The question here is which of 13 crystals of space group Pmmm has a Fermi velocity of 2.75 ×10⁵ m/s, within 0.10 ×10⁵ m/s. We calculate the Fermi velocity one candidate at a time, with WC in SIESTA.

Earlier calculations give the volume per atom of all candidates, collected in the following table.

```
candidate  volume per atom (Å³)
FeNi3                      10.7
Ta2AgAu                    17.1
FePd3                      14.0
FeCo3                      10.7
Ta2CuAu                    15.9
Ta2AuPd                    16.4
NiRhRu2                    12.9
HfRu2W                     15.7
FeCoNiPt                   12.0
Zn2PdPt                    13.9
Ti2CdPb                    19.2
NiCuRu2                    12.3
MnFeCoNi                   10.5
```

Previous results for crystals of space group Pmmm show Fermi velocity mostly increasing with volume per atom, so the candidates are chosen with that in mind.

Our first calculation is for FeCoNiPt, with a result of 3.66 ×10⁵ m/s. Above target. Going to a smaller volume per atom, we calculate FeNi3 (10.7 Å³) and get 2.74 ×10⁵ m/s. The result lies within the tolerance, which makes this crystal the answer.